### Ionisation energy among films with (100) faces

Among 12 films with (100) faces, one is sought whose ionisation energy equals 6.4 eV to within 0.1 eV. Candidates are calculated in turn with PBEsol, using GPAW.

Listed below is the mean nearest-neighbour distance of each candidate, as found in earlier calculations.

```
candidate       crystal structure    film  mean nearest-neighbour distance (Å)
MgGeO3(100)                  C2/m  10.7 Å                                 1.87
BaZnSO(100)                  Cmcm   9.8 Å                                 2.21
LaNbSi2O8(100)              I-4m2  10.3 Å                                 1.74
SiO2(100)                P4_12_12   5.0 Å                                 1.64
Al3BiAs2(100)               I-4m2  10.4 Å                                 2.50
Ta2ZnO6(100)             P4_2/mnm   9.5 Å                                 1.91
LiBeAs(100)                P4/nmm   3.7 Å                                 2.29
GaIn2As3(100)                Imm2   6.3 Å                                 2.52
YClO(100)                  P4/nmm   5.8 Å                                 2.38
TlS(100)                   I4/mcm   7.7 Å                                 2.69
VBS4(100)                     I-4   5.0 Å                                 1.98
MgZn4S5(100)                  I-4   4.3 Å                                 2.22
```

Within films with (100) faces, earlier calculations show that a lower ionisation energy mostly accompanies a larger mean nearest-neighbour distance. Candidates are chosen with this in mind. Starting with LaNbSi2O8(100), one obtains an ionisation energy of 7.0 eV. The value lies above the target. The search therefore turns to Ta2ZnO6(100), whose mean nearest-neighbour distance of 1.91 Å is larger, and obtains 7.7 eV. For Ta2ZnO6(100), the value departs from the target rather than approaching it, which shows that the mean nearest-neighbour distance is not all that matters. The search goes on. A larger mean nearest-neighbour distance is called for, as the last value was too high. For MgZn4S5(100), with a mean nearest-neighbour distance of 2.22 Å, the calculation gives 6.4 eV. With 6.4 eV, MgZn4S5(100) reaches the target after three runs.